**Steering BaCaTi2O6 (P4/mmm) towards a target minimum direct gap through the shear strain between [110] and [001]**

Calculations with PBEsol, run in Quantum ESPRESSO, are used to find the shear strain between [110] and [001] that brings the minimum direct gap of BaCaTi2O6 (P4/mmm) to 1.89 eV, allowing 0.01 eV either way. The calculations can only be run at a fixed set of settings, however: 0, +2.25, +4.5 and +6.75 %.

The opening run is made at 0 % and returns 2.07 eV. The search began at an extreme setting, and the result came out too high. That leaves settings on one side only. Trying +2.25 % next gives 2.05 eV.

That moved in the right direction but fell short, so we go further, to +6.75 %, and get 1.89 eV. That lies within the tolerance, and no further runs are needed.